# Tuning the minimum direct gap of ZnCdO2 (P3m1) through the thickness of a film with (11-20) faces

The aim of this part of the work was to locate the thickness of a film with (11-20) faces for which the minimum direct gap of ZnCdO2 (P3m1) equals 0.607 eV within a tolerance of 0.030 eV. The calculations were carried out with PBEsol in SIESTA 5.4.2. Since runs are possible only at 6.7, 10.1, 13.5 and 16.8 Å, the answer is restricted to these values.

The first calculation, at 10.1 Å, gives 0.761 eV.

With the value above the target and only one run available, we probed the dependence with a calculation at 16.8 Å, which gives 0.483 eV.

The results at 10.1 Å and 16.8 Å enclose the target, and a run at 13.5 Å, between these two, gives 0.599 eV.

The result is thus within the tolerance, and the search concluded after three runs in total.

For completeness, every run discussed in this section is collected in the following table, arranged in the order in which it was carried out.

```
thickness (Å)	minimum direct gap (eV)
10.1	0.761
16.8	0.483
13.5	0.599
```